We want the biaxial strain in the (0001) plane at which YScInN3 (P3m1) has a band gap of 1.20 eV, give or take 0.01 eV. To find it we run PBE calculations with the unnamed code. We're limited here, because the only settings available for a run are -3, -1.5, 0, +1.5 and +3 %.

First we try +1.5 %. That gives 1.23 eV. That is too high, and from a single run we can't tell which way to move, so the second run goes at +3 %. It gives 1.25 eV.

The last step moved us away from the target, so the next run is at 0 %, on the other side. It gives 1.20 eV. That is close enough, and with three runs made the search is finished.

To keep track of everything, the table below collects every run described above, in the order it was made.

| strain (%) | band gap (eV) |
|---|---|
| 1.5 | 1.23 |
| 3 | 1.25 |
| 0 | 1.20 |